### Searching among crystals of three elements for a target formation energy

The question in this part is which of 12 crystals of three elements has a formation energy of -1.18 eV/atom, within 0.09 eV/atom, where the formation energy is calculated for one candidate at a time with PBEsol in Quantum ESPRESSO.

The following table gives the mean atomic mass of each candidate, which was known before the search.

| candidate | mean atomic mass (u) |
|---|---|
| YSc4N5 (I4/m) | 33.88 |
| BaTa2O6 (Pbam) | 66.14 |
| SrZrPt4 (F-43m) | 159.86 |
| Hf3Nb2N5 (C2/m) | 79.13 |
| MnCo3Pt2 (P4/mmm) | 103.65 |
| Mg2CdBi2 (P-3m1) | 115.80 |
| K5AgTe3 (P-62m) | 76.24 |
| IrSiGe (P6_3/mmc) | 97.64 |
| NaGaSe2 (I4/mcm) | 62.66 |
| ZrTeO (I-4m2) | 78.27 |
| Mg4Sb2O (I4/mmm) | 50.96 |
| CoNiRu2 (R-3m) | 79.94 |

The choice of candidates was guided by earlier results for crystals of three elements, which show that those with a higher mean atomic mass mostly have a higher formation energy as well.

The first calculation was done for MnCo3Pt2, and the result is 0.02 eV/atom.

Because the last result is too high, BaTa2O6 was taken next, as its mean atomic mass of 66.14 u is lower, and the calculation gives -3.09 eV/atom.

A straight line through the last two results puts the target at a mean atomic mass of about 89.18 u. Of the remaining candidates, IrSiGe comes closest with 97.64 u, and it gives 0.44 eV/atom.

A linear estimate from the last two results places the target near a mean atomic mass of 83.18 u. Among the candidates left, CoNiRu2 is closest at 79.94 u, and its result is 0.18 eV/atom.

As this is too high, a crystal with a lower mean atomic mass was needed, so ZrTeO (mean atomic mass of 78.27 u) came next and gave -1.13 eV/atom.

That is within the tolerance, which identifies this crystal as the one being searched for.